Locating a crystal with a set formation energy among crystals that contain germanium

The formation energy of 16 crystals that contain germanium is calculated one candidate at a time, with r2SCAN in the unnamed code, until one reaches -1.485 eV/atom within 0.100 eV/atom.

For each candidate, the volume per atom from earlier calculations is:

| candidate | structure | volume per atom (Å³) |
|---|---|---|
| Ti3WSi2Ge2 | Pmmm | 15.12 |
| Al2Ge3 | Fmmm | 17.52 |
| Si3Ge3N8 | Cc | 11.40 |
| Ni3PdGe4 | Cc | 14.05 |
| BaGe5 | P6/mmm | 22.93 |
| Si4GeC5 | P3m1 | 10.64 |
| BaGeO3 | cubic perovskite | 12.02 |
| NbGe3O8 | Cmmm | 9.56 |
| NiPdGe2 | P2_1/m | 14.75 |
| Mg2Ge3 | C2/m | 19.18 |
| ZrSi3Ge2N8 | Cc | 12.13 |
| Hf3GeO8 | Cmmm | 10.37 |
| CoPtSiGe | Pmc2_1 | 13.83 |
| SiGe2C3 | P3m1 | 11.38 |
| Ge6Te3SeS2 | Pmmm | 23.80 |
| Mg3CdGe2 | Pn-3m | 21.85 |

Within crystals that contain germanium, earlier results show volume per atom and formation energy mostly rising together, a larger volume per atom with a higher formation energy. This guides the search.

1. For Ti3WSi2Ge2, the first candidate, the formation energy is -0.286 eV/atom.
2. The value lies above the target, so NbGe3O8 is chosen for its smaller volume per atom, 9.56 Å³. It yields -1.512 eV/atom.

That is close enough to the target, and this crystal is the one looked for.